### Finding the strain along [1-100] under uniaxial stress that gives Hf5CN4 (R-3m) the density I want

Which strain along [1-100] under uniaxial stress brings the density of Hf5CN4 (R-3m) to 13.41 g/cm³, within 0.01 g/cm³, can be answered with PET-MAD-S 1.6 calculations in UPET 0.3.1, and that is what was done here. Keep in mind that the available settings are limited to -1.5, -0.75, 0, +0.75 and +1.5 %.

The first run, at 0 %, gives 13.50 g/cm³. Because stretching a crystal usually lowers its density, a result that is too high points toward +0.75 %. Running that setting gives 13.45 g/cm³.

A straight line through the last two runs reaches the target at about +1.35 %. The nearest available setting is +1.5 %, which gives 13.41 g/cm³. That falls within the tolerance, so no further runs are needed.

All of the runs mentioned so far are collected below, in the order in which they were made.

```
strain (%)  density (g/cm³)
0                     13.50
0.75                  13.45
1.5                   13.41
```